The search looks among 12 crystals of space group P3m1 for one with an effective hole mass of 1.79 mₑ, within 0.02 mₑ. Each candidate is calculated in turn with PBE in GPAW 26.7.0. The minimum direct gap of every candidate is known from earlier calculations. It is listed in the following table.

| candidate | minimum direct gap (eV) |
|---|---|
| MgZn2CdSe4 | 0.90 |
| ScInN2 | 1.40 |
| GaBP2 | 0.87 |
| Mg2BeSeS2 | 2.52 |
| InAgPCl | 0.82 |
| AlIn5P6 | 0.77 |
| ScAl2BP4 | 0.83 |
| Zn6Hg2SeS7 | 0.79 |
| MgZn5Cd2Se8 | 0.88 |
| MgPbTeSe | 1.83 |
| HfSi2GeO8 | 3.72 |
| Zn3CdTe4 | 0.80 |

Earlier results for crystals of space group P3m1 show that those with a larger minimum direct gap mostly have a larger effective hole mass. This trend guided the choice of candidates.

The search begins with AlIn5P6, which gives 0.18 mₑ. This is too low. A crystal with a larger minimum direct gap is next. This is HfSi2GeO8, with a minimum direct gap of 3.72 eV. It gives 1.78 mₑ. This crystal is the one sought. The search needed two runs in total.